**Hf2GeSnO8 (Cmmm): density as controlled by biaxial strain in the (010) plane**

Target: a density of 8.175 g/cm³ ± 0.020 g/cm³ for Hf2GeSnO8 (Cmmm). The setting varied is biaxial strain in the (010) plane, and each run is a PBEsol calculation in VASP 6.6.1. The available settings are limited to -1.5, -0.75, 0, +0.75 and +1.5 %.

A first calculation at 0 % returns 8.075 g/cm³. The value so far is too low. Since stretching a crystal usually lowers its density, the next run used -0.75 %, which gave 8.181 g/cm³. That lies close enough to 8.175 g/cm³, and the search stops after two runs. By interpolation, the value of exactly 8.175 g/cm³ corresponds to roughly -0.708 %.